Li2S (antifluorite): reaching a set longitudinal speed of sound by adjusting pressure

My target is a longitudinal speed of sound of 7.59 km/s for Li2S (antifluorite), with a tolerance of 0.06 km/s. I vary the pressure and calculate each setting with PBEsol in Quantum ESPRESSO 7.5. Runs are possible only at 0, 3, 6 and 12 GPa, so the answer has to come from these settings.

My first calculation was at 0 GPa. The result is 7.18 km/s. First run: extreme setting, value too low. Remaining settings lie on one side. Run at 3 GPa gives 7.55 km/s. That is close enough to the target of 7.59 km/s, and the search ends here.